**Value of thickness of a film with (110) faces giving a required surface energy for PbSe (rock salt)**

Runs with PBEsol in VASP determine at which thickness of a film with (110) faces the surface energy of PbSe (rock salt) comes to 0.28 J/m², within 0.01 J/m². The settings open to calculation are 4.4, 8.7, 13.1 and 17.5 Å, and no others.

The first run, at 13.1 Å, gives 0.40 J/m².
The result lies above the target, and a single run gives no direction. The run at 17.5 Å gives 0.42 J/m².
Wrong direction. The next run, at 8.7 Å on the other side, gives 0.36 J/m².
The change was in the right direction but insufficient, so 4.4 Å is next: 0.28 J/m².
The result is within the tolerance, and the search stops.